Search for a target band gap among crystals of space group Amm2 that contain oxygen

We sought the crystal among 10 crystals of space group Amm2 that contain oxygen whose band gap is 0.59 eV, within 0.10 eV. The band gap was calculated for one candidate at a time with PBEsol in VASP. Previous calculations give the formation energy of all candidates. They are summarised in the table that follows.

```
candidate,formation energy (eV/atom)
Zn7CdO8,-1.4131
CaTaNb2O6,-2.4105
WPbO5,-1.5199
Ti5VO10,-2.9572
Ba3SrZr2O8,-3.2166
KYZr2O6,-3.2358
LiNbO3,-2.5822
BaSrO4,-1.9089
HfTiGe2O6,-2.3906
RbK2Ta3B2O12,-2.7134
```

For crystals of space group Amm2 that contain oxygen, earlier results indicate that the band gap is mostly smaller where the formation energy is higher. The choice of candidates follows this trend.

1. KYZr2O6 was calculated first and gave a band gap of 3.66 eV.
2. With the result above the target, we turned to BaSrO4, whose formation energy of -1.9089 eV/atom is higher. It yielded 2.33 eV.
3. The value was too high. The next candidate, Zn7CdO8, has a higher formation energy of -1.4131 eV/atom, and it gave 0.37 eV.
4. A linear estimate based on the last two results points to a formation energy of about -1.4688 eV/atom. The next candidate was therefore WPbO5, at -1.5199 eV/atom, which gave 0.60 eV.

It is therefore the crystal that was looked for. The search required four runs.